The task here is to find the share of Si replaced by Sn at which the lattice parameter b of Ti3TaSi4 (Pmmm) comes to 4.3690 Å, within 0.0070 Å. We answer it by calculation with PET-OMAD-S in UPET 0.3.1. Only a discrete set of settings can be examined here, namely 0, 6.25, 12.5 and 25 %.

The first run, at 25 %, gives 4.5093 Å. A value that is too high at the very edge of the range leaves only one side to search. Of the settings on that side, 12.5 % comes next. It gives 4.4382 Å. A straight line through the last two runs reaches the target at about 0.3 %. The nearest setting available is 0 %, which gives 4.3659 Å. That is within the tolerance, and the search stops here.